The aim of this part of the work was to locate the strain along [111] under uniaxial stress for which the band gap of ZnGa2O4 (spinel) equals 2.39 eV within a tolerance of 0.01 eV. The calculations were carried out with PBEsol in VASP. Since runs are possible only at 0, +1.2, +2.4 and +3.6 %, the answer is restricted to these values.

An initial calculation at 0 % yields 2.48 eV. With the first run at the edge of the range giving too high a value, the search could continue in one direction only, and the run at +1.2 % then gave 2.40 eV. This is close enough to the target of 2.39 eV to fall within the tolerance, which ended the search.